Target: a band gap of 1.41 eV, tolerance 0.20 eV, among 9 crystals that contain iodine. The calculations use r2SCAN+D3(BJ) in VASP and treat one candidate at a time. Each candidate already has a calculated volume per atom. The values are these:

```
candidate  structure  volume per atom (Å³)
Cs2RbI3        P-3m1                 45.93
BiSbS2I2      Pmn2_1                 30.58
Be4I5Br3          P1                 32.03
CuI        rock salt                 22.67
TeI             C2/m                 39.15
PI3              R-3                 39.60
Cu2SeI2         Pmmm                 30.37
As2I2F11          C2                 15.92
TaI2Cl2         Immm                 30.32
```

Among crystals that contain iodine, earlier results show that a larger volume per atom mostly goes with a larger band gap. This guides the choice.

The first calculation treats BiSbS2I2 and yields 1.88 eV.

The result exceeds the target. We move to a smaller volume per atom and pick TaI2Cl2 (30.32 Å³), which gives 1.36 eV.

This crystal meets the target of 1.41 eV. The search ends after two runs.